Here the question is which of 11 crystals of space group C2/m reaches a mean nearest-neighbour distance of 2.70 Å, within 0.02 Å. We answer it by calculating one candidate after another with PET-MAD-S 1.6 in UPET. The table below lists the mean atomic mass of each candidate, which is already known.

| candidate | mean atomic mass (u) |
|---|---|
| Ti4MoN5 | 35.7 |
| ZrTa3C2 | 109.7 |
| TiMoN2 | 43.0 |
| SrHfRu4Si4 | 78.3 |
| Cd3SeS2 | 80.1 |
| TiW2 | 138.5 |
| ScTi4TaGa8 | 69.7 |
| TaAlO4 | 45.3 |
| SnPb3Te4 | 156.3 |
| GaIn3N4 | 58.8 |
| BaW2S6 | 77.5 |

The search draws on a trend among crystals of space group C2/m: in earlier results, those with a higher mean atomic mass mostly show a larger mean nearest-neighbour distance.

First in line is GaIn3N4, with a calculated mean nearest-neighbour distance of 2.19 Å. That is too low, so the next candidate has a higher mean atomic mass: ZrTa3C2, at 109.7 u. It gives 2.20 Å. Since the value is too low, the search moves to SnPb3Te4, whose mean atomic mass is higher at 156.3 u. Its result is 3.23 Å. The linear estimate from the two latest results points to a mean atomic mass near 132.3 u. The closest remaining candidate is TiW2, at 138.5 u, which yields 2.72 Å. With this result, the search has found the crystal it looks for.